Of 15 crystals that contain nitrogen, the aim was to identify one with a static permittivity of 7.75, to within 1.00. The static permittivity was obtained with r2SCAN in the unnamed plane-wave code, candidate by candidate.

The table below lists the minimum direct gap of the candidates, as obtained in earlier calculations.

| candidate | structure | minimum direct gap (eV) |
|---|---|---|
| Ti2N2O | I4/mmm | 1.38 |
| Ga4CN2O | I-42m | 2.09 |
| Ge5SnN8 | Pm | 2.06 |
| YSc4InN6 | Cm | 1.33 |
| ScAl3N4 | Pm-3m | 2.58 |
| Si3N4 | P6_3/m | 5.20 |
| YScIn2N4 | R-3m | 2.38 |
| AlGa2AsN2 | C222_1 | 1.34 |
| Sc2InN3 | Immm | 2.08 |
| ScAl3Ga2N6 | P3m1 | 3.50 |
| Si3Ge3N8 | Pm | 3.94 |
| Y2CN2O2 | P-3m1 | 4.38 |
| ScAlGa2N4 | P-42m | 3.36 |
| AlN | WC type | 2.33 |
| Hf2GeN4 | I-42d | 2.11 |

In selecting candidates, I relied on the trend found earlier for crystals that contain nitrogen: those with a larger minimum direct gap mostly showed a lower static permittivity.

The search began with ScAl3N4, which gave 34.33.

As the result lay above the target, Y2CN2O2 was taken next for its larger minimum direct gap of 4.38 eV, and it gave 10.95.

The value exceeded the target, and Si3N4, whose minimum direct gap of 5.20 eV was larger, was calculated next. It gave 7.70.

The search therefore ended with this crystal, which came within the tolerance of the target.